At which pressure does the volume per atom of MgSnTeSe (P-6m2) reach 35.19 Å³, within 0.08 Å³? Calculations with rev-vdW-DF2 in VASP answer the question. Calculations are available only at 0, 0.5, 1 and 1.5 GPa.

The first run, at 0 GPa, gives 35.81 Å³.

So far the value is too high. It is known that pressure lowers the volume per atom, and this points to 0.5 GPa as the next setting. The calculation there gives 35.19 Å³.

The result is within the tolerance, and with that the search is complete after two runs.